Searching crystals that contain aluminium for a given formation energy

The workflow calculates the formation energy of 11 crystals that contain aluminium, one at a time. It stops when a result lies within 0.090 eV/atom of -1.693 eV/atom. The calculations use PBE in Quantum ESPRESSO 7.5.

The table below gives the known volume per atom of each candidate. The values are taken from earlier calculations.

```
candidate      structure  volume per atom (Å³)
Ba3Al3SiGe2H3         R3                 21.56
AlPd           CsCl type                 14.58
HfAl2PbO6          P-3m1                 12.49
AlGaCu2O4           C2/m                 10.82
Zr2MnAl          Heusler                 17.84
Al4RhRu3           Im-3m                 13.53
TiAl                Pmm2                 16.53
ScAlInN3           P-3m1                 10.99
TiAl2Rh             R-3m                 15.60
Al5As2P3           I-4m2                 21.90
TiAl3O6               R3                  9.27
```

The choice of candidates is guided by earlier results for crystals that contain aluminium. In these, the formation energy is mostly higher when the volume per atom is larger.

The search begins with TiAl, which gives a formation energy of -0.234 eV/atom. The value exceeds the target. A crystal with a smaller volume per atom is chosen next: AlGaCu2O4, at 10.82 Å³. It gives -1.661 eV/atom. The target of -1.693 eV/atom is met by this crystal. The search stops after two runs.